### Thickness of a film with (11-20) faces needed for a target mean nearest-neighbour distance in Cs2O (R-3m)

At which thickness of a film with (11-20) faces does Cs2O (R-3m) have a mean nearest-neighbour distance of 2.72 Å, within 0.01 Å? To be answered by SevenNet-0+D3(BJ) calculations in SevenNet. Runs are available only at 6.2, 10.3, 14.4 and 18.6 Å.

At 10.3 Å: 2.67 Å.
Too low. One run does not show the direction, so a second run at 18.6 Å: 2.74 Å.
Target lies between the results at 10.3 Å and 18.6 Å. Next run at 14.4 Å: 2.72 Å.
This is within the tolerance around the target of 2.72 Å, so the search ends here after three runs.

All runs described above, in the order they were made:

```
thickness (Å)  mean nearest-neighbour distance (Å)
10.3                                          2.67
18.6                                          2.74
14.4                                          2.72
```